Calculations with optB88-vdW in SIESTA were run one candidate at a time to find which of 13 crystals of three elements gives a volume per atom of 10.44 Å³ within 0.60 Å³. For all candidates, the mean atomic mass was available beforehand, as listed below.

| candidate | mean atomic mass (u) |
|---|---|
| NbSiC2 (P6_3mc) | 36.25 |
| ZnSiN2 (Pna2_1) | 30.37 |
| AuP2I (Pmma) | 96.45 |
| WMo3N4 (P-3m1) | 65.96 |
| GaAs3N4 (P3m1) | 43.81 |
| TaIrSi (Pnma) | 133.75 |
| LiAg3Cl4 (P-43m) | 59.04 |
| HfNCl (R-3m) | 75.98 |
| MgCO3 (R-3c) | 16.86 |
| InAg9Sn2 (P-6m2) | 110.26 |
| GeSn3O8 (Cm) | 46.40 |
| Ni2Pd4Sn3 (Amm2) | 99.91 |
| MoPI (P-6m2) | 84.61 |

Among crystals of three elements, earlier data showed mean atomic mass and volume per atom mostly rising together: a higher mean atomic mass usually meant a larger volume per atom. Candidates were picked accordingly.

The first candidate was NbSiC2, with a volume per atom of 12.64 Å³. Too high. The next candidate, MgCO3, had a lower mean atomic mass (16.86 u) and gave 9.48 Å³. A straight line through the last two results put the target at a mean atomic mass of about 22.75 u. Of the remaining candidates, ZnSiN2 came nearest (30.37 u) and gave 10.55 Å³. The requirement was met, and no further crystals were examined.